# Search over the biaxial strain in the (001) plane for a specified minimum direct gap in Li4ZrTiSi2O10 (P4mm)

This workflow searches for the biaxial strain in the (001) plane that brings the minimum direct gap of Li4ZrTiSi2O10 (P4mm) to 3.710 eV (tolerance 0.030 eV). Each run is a PW91+U calculation in VASP. Before these calculations, all structures had been relaxed with PBEsol. Only the settings -2.4, -1.2, 0, +1.2 and +2.4 % are available for runs in this workflow.

Starting at 0 % gives a value of 3.995 eV. Too high. A single run cannot indicate the direction of change, so we try −1.2 % next, which gives 4.137 eV. Drawing a straight line through the two most recent points suggests about +2.4 %. The closest setting that can be used is +2.4 %, yielding 3.699 eV. This lies within the tolerance, so the search ends.